An electron affinity of 3.79 eV, within 0.07 eV, is looked for among 9 single layers. Candidates are calculated singly with PBE0@PBE in GPAW 26.7.0. All structures had been relaxed beforehand, with LDA.

From earlier calculations, the following values of band gap are available for the candidates:

| candidate | band gap (eV) |
|---|---|
| In2Se3 | 2.742 |
| InTe | 2.532 |
| As2Se3 | 1.880 |
| MgSn2O3 | 3.891 |
| Sb2Se3 | 1.873 |
| InSe | 3.116 |
| MgPb2O3 | 4.427 |
| Bi2Se3 | 2.365 |
| InS | 3.466 |

The candidates were chosen with the help of a trend seen in earlier results for single layers: where the band gap is larger, the electron affinity is mostly smaller.

First, InS is tried, giving 3.05 eV.

The result is below the target. InTe, whose band gap is smaller (2.532 eV), is calculated next, and 3.08 eV is obtained.

Too low a value is found, so the search moves to a smaller band gap. For Sb2Se3, with 1.873 eV, 3.83 eV is obtained.

This crystal matches the target of 3.79 eV within the tolerance and is taken as the result of the search.